Picking a crystal by its c-axis lattice thermal conductivity at 300 K from crystals of space group P3m1

Among 11 crystals of space group P3m1, which one has a c-axis lattice thermal conductivity at 300 K of 12 W/(m K), within 1 W/(m K)? I find out with PBEsol calculations in VASP, one crystal at a time.

Here is the Debye temperature of each candidate, as known from previous calculations.

```
candidate   elastic Debye temperature (K)
Zn2CdS3                            294.47
Sc2InN3                            429.38
B3SbAsP                            643.11
Al2GaInSb4                         240.88
MgBeSe2                            300.09
Al3SbAsP                           367.53
In3SbAsP                           227.15
ZnCd2S3                            248.17
CuSbS2                             299.02
Ga3SbAsP                           310.94
Al2GaAs2P                          395.09
```

In earlier results for crystals of space group P3m1, the Debye temperature and the c-axis lattice thermal conductivity at 300 K mostly rise together: a higher Debye temperature usually means a higher c-axis lattice thermal conductivity at 300 K. I let this guide the search. I start with CuSbS2. The calculation gives 2 W/(m K). Since the value is too low, I move to Ga3SbAsP, whose Debye temperature is higher at 310.94 K. The result is 16 W/(m K). I need a lower value, so I go to a crystal with a lower Debye temperature. For MgBeSe2, with 300.09 K, I get 12 W/(m K). This is the crystal I was looking for, so the search ends after three runs.